Calculations with PBEsol in VASP are used to find the biaxial strain in the (100) plane at which CoNiRu (Cm) attains a volume per atom of 11.325 Å³, to within 0.020 Å³. Calculations are available only at the settings -1.2, 0, +1.2 and +2.4 %.

The opening run is made at +2.4 % and gives 11.694 Å³. Physical reasoning fixes the next step. The present value is too high, and stretching a crystal usually gives it more volume, so the search continues with 0 %, giving 11.459 Å³. A linear estimate from the last two results places the target near -1.4 %. The closest setting available, -1.2 %, yields 11.332 Å³. This value lies within the tolerance of the target, so the search stops here.

In the order in which they were performed, the runs are as follows.

| strain (%) | volume per atom (Å³) |
|---|---|
| 2.4 | 11.694 |
| 0 | 11.459 |
| -1.2 | 11.332 |